Finding the right Young's modulus among crystals that contain aluminium

Our candidates are 13 crystals that contain aluminium. The goal is a Young's modulus of 71.7 GPa, within 10.0 GPa. Each calculation uses PET-OMat-S in UPET and covers one crystal. Here is the formation energy of each candidate, as found in earlier calculations.

```
candidate,structure,formation energy (eV/atom)
SrZrAl8,C2/m,-0.14
Al5As2P3,R3m,-0.56
Al2BiP,P3m1,-0.13
Li2Al3Ga,Pmmm,0.11
Sc2AlInN4,Cmmm,-1.12
Al4Ni2CuAg,P4/mmm,-0.35
ScAl2GaN4,P4mm,-1.06
Al3Ga,Cmmm,0.03
AlGaBiSb,P3m1,-0.01
Al4Ni2IrRu,Pmm2,-0.74
AlGa4P5,I-4,-0.46
Nb4Al6Ag3Si3,Pmm2,-0.22
HfNbAlC,P-3m1,-0.63
```

To choose, we use what earlier results show for crystals that contain aluminium. Those with a higher formation energy mostly have a lower Young's modulus.

First up is Sc2AlInN4, with a Young's modulus of 321.9 GPa.

We are above the target. So we look for a higher formation energy. SrZrAl8, at −0.14 eV/atom, gives 74.2 GPa.

The search is over after two runs: this crystal is the one we were looking for.